We looked for a crystal among 15 crystals of four elements whose effective hole mass is 0.125 mₑ, with a tolerance of 0.020 mₑ. Each candidate was calculated in turn with LDA in GPAW 26.7.0 with local orbitals. For the crystal structures we relied on a previous relaxation done with r2SCAN+rVV10. Here are the minimum direct gaps of all the candidates, as found in earlier calculations.

```
candidate,structure,minimum direct gap (eV)
ScPbPI2,P-6m2,0.952
GeAs4Te6S,P-3m1,0.434
Ge8Te3Se4S,Pm,0.653
ScGe2SbTe5,P3m1,0.472
Ge3SnTeSe3,Pm,0.620
Pb8Te3Se4S,Pm,0.313
Ge4TeSe2S,Pm,0.822
SnPbSeS,Amm2,0.608
Ge2Sn2Te3Se,Pm,0.492
Sn8Te3Se4S,Pm,0.707
GeBi4Te6S,P-3m1,0.435
Sn4TeSe2S,Pm,0.770
Ge4Te2SeS,Pm,0.314
Pb4TeSe2S,Pm,0.392
Sn4Te2SeS,Pm,0.329
```

To pick candidates, we used a trend from earlier results for crystals of four elements. There, a larger minimum direct gap mostly comes with a larger effective hole mass.

1. The first candidate is Ge8Te3Se4S, and its effective hole mass comes out as 0.568 mₑ.
2. The result is too high. Ge4Te2SeS, with a minimum direct gap of 0.314 eV, is a candidate with a smaller minimum direct gap, and it gives 0.503 mₑ.
3. This is higher than we want, so we went to Pb8Te3Se4S, whose minimum direct gap of 0.313 eV is smaller. We get 0.131 mₑ.

This crystal fits the target of 0.125 mₑ, and the search ends after three runs.